Using GLLB-SC in GPAW 26.7.0, I search for the biaxial strain in the (001) plane that gives LiSiBO4 (I-4) a band gap of 10.66 eV, with a tolerance of 0.01 eV. For the structures, I used the result of a relaxation with PBEsol done before these runs. Only the following settings can be used for a run: -0.8, 0, +0.8 and +1.6 %.

Starting at +0.8 %, I get 10.56 eV. This is too low. To learn which way to move, I run a second point at 0 %, which gives 10.61 eV. From the last two runs, a linear estimate gives roughly −0.80 %. I use −0.8 %, as close as the settings allow, and get 10.66 eV. With 10.66 eV at −0.8 %, the target of 10.66 eV is reached within tolerance after three runs.